The goal is to find, among 9 crystals of space group R3, one with an elastic constant C11 of 153.2 GPa ± 10.0 GPa. Each candidate is calculated with MACE-MPA-0 in MACE 0.3.16. Known values of volume per atom from earlier calculations are collected here for all candidates.

```
candidate,volume per atom (Å³)
FeNi3Si4,10.94
RbLiNb2O6,16.96
Y2GaTlO6,13.57
Ni3PtGe4,13.89
TiNi2SnO6,10.98
ScAl2InS6,19.64
Fe4Si3Ge,11.23
Mg2TiGeSe6,23.25
NaLiNbSbS6,24.57
```

Earlier results for crystals of space group R3 show that those with a larger volume per atom mostly have a lower elastic constant C11. This guides the choice of the next candidate.

We start with Mg2TiGeSe6. Its elastic constant C11 comes out as 73.0 GPa.

Below the target, so the search turns to a smaller volume per atom. RbLiNb2O6, at 16.96 Å³, yields 142.1 GPa.

That is too low, so a crystal with a smaller volume per atom comes next: Ni3PtGe4, with a volume per atom of 13.89 Å³. It gives 150.3 GPa.

This is the crystal the search was looking for.